### Finding the thickness of a hydrogen-capped film with (001) faces that gives Sn (diamond) the wanted band gap

Let's find which thickness of a hydrogen-capped film with (001) faces brings the band gap of Sn (diamond) to 1.5 eV, within 0.1 eV. The calculations use PBE in VASP 6.6.1. The set of possible runs is limited to 5, 6.6, 8.3 and 10 Å.

So first we try 10 Å. That gives 0.4 eV.

So the opening run was at the edge of the range, and it gave too low a value. There is no room to go further out, which means every remaining candidate is on one side. We take 6.6 Å next and get 1.0 eV.

That step went the right way, but not far enough, so we go further, to 5 Å. It gives 1.5 eV.

Since this is within the tolerance of the target value, there is no need for another run.